Search among crystals of space group P3m1 that contain phosphorus for a target minimum optical phonon frequency

Here, 11 crystals of space group P3m1 that contain phosphorus are candidates, and the task is to find one whose minimum optical phonon frequency is 48 cm⁻¹, within 4 cm⁻¹. Minimum optical phonon frequency is calculated for each in turn with PBE in CP2K. The table below lists the bulk modulus of each candidate, taken from earlier calculations.

```
candidate  bulk modulus (GPa)
GaIn2As2P                  55
B3SbAsP                   122
B3AsPN                    169
AlInSbP                    52
In2SbP                     45
Al2GaP2N                   95
InBP2                      81
B2PN                      213
Al3As2P                    71
AlIn2AsP2                  61
HgSiPN                     86
```

The choice is guided by earlier results for crystals of space group P3m1 that contain phosphorus: those with a higher bulk modulus mostly have a higher minimum optical phonon frequency.

InBP2 is the first candidate. Its minimum optical phonon frequency is 80 cm⁻¹.

Too high. Next comes GaIn2As2P, whose bulk modulus is lower at 55 GPa, and it gives 42 cm⁻¹.

Using a straight line through the last two results, the target bulk modulus is about 59 GPa. Among the remaining candidates AlIn2AsP2 is closest, at 61 GPa, and yields 46 cm⁻¹.

The search is complete, since this crystal's result is within the tolerance.